K2TeOF4 (Cmcm): setting the mean nearest-neighbour distance by adjusting the pressure

To find the pressure at which K2TeOF4 (Cmcm) has a mean nearest-neighbour distance of 2.159 Å (within 0.002 Å), I did a series of r2SCAN runs with VASP 6.6.1. The calculations can only be run at 0, 1.5, 3 and 4.5 GPa.

To begin with I did a run at 0 GPa and got 2.169 Å. Because pressure usually brings the atoms closer together, a value that is too high tells you which side of the range to search. I therefore went to 3 GPa and got 2.148 Å.

Going by a straight line through the two most recent runs, the target should lie near 1.4 GPa. I used the nearest available setting, 1.5 GPa, which gave 2.158 Å. That falls within the tolerance, so no further runs were needed.